Which of 13 crystals of three elements has a longitudinal speed of sound of 7.691 km/s, within 0.200 km/s? Longitudinal speed of sound is calculated for one candidate at a time with SevenNet-l3i5 in SevenNet. The volume per atom of each candidate is known from earlier calculations:

```
candidate                 volume per atom (Å³)
Pt4Si3Ge5 (P-43m)                       17.337
Ge2SnPb (R3m)                           31.176
KMgF3 (cubic perovskite)                13.308
SrMg2Bi2 (P-3m1)                        32.920
Co3Cu3Sn2 (Amm2)                        13.561
ZrGeO4 (P-42_1m)                        11.509
Mg2GaNi3 (R-3m)                         13.926
Al6CuW (P4/mmm)                         14.740
VWN2 (Pmm2)                              9.676
Cu6SnSb (P4/mmm)                        14.615
NaReO4 (I4_1/a)                         14.898
TiVN2 (Pmm2)                             9.230
HfFe2W (P4/mmm)                         14.616
```

The choice of the next candidate follows a trend seen in earlier results for crystals of three elements: a larger volume per atom mostly comes with a lower longitudinal speed of sound.

The search starts with SrMg2Bi2, which gives 2.925 km/s.

The result falls short of the target. The next choice, Al6CuW, has a smaller volume per atom of 14.740 Å³ and gives 5.220 km/s.

Below target. A candidate with a smaller volume per atom is taken: TiVN2, volume per atom = 9.230 Å³, giving 9.052 km/s.

Fitting a straight line to the last two points gives a volume per atom of about 11.187 Å³. ZrGeO4, at 11.509 Å³, is the nearest match left. It yields 7.656 km/s.

The crystal sought has been found, after four runs.